This search looks for the strain along [0001] under uniaxial stress that gives MgCdSeS (R3m) a transverse strain of −0.33 %, to within 0.07 %. Each run is a PET-OMat-S calculation in UPET 0.3.1. Runs can be made at -2.4, -1.2, +1.2 and +2.4 % only.

The first run, at +2.4 %, gives −0.67 %.

The last result was too low. In general, a crystal that is stretched in one direction usually shrinks across it. This led to −1.2 % as the next setting, with a result of 0.34 %.

The last two runs define a straight line. It meets the target at about +1.2 %. The next run is at +1.2 %, the nearest setting. The result is −0.35 %.

With −0.35 % at +1.2 %, the target is met. The search used three runs.

A full list of the runs follows. The table keeps the order in which they were made.

| strain (%) | transverse strain (%) |
|---|---|
| 2.4 | −0.67 |
| −1.2 | 0.34 |
| 1.2 | −0.35 |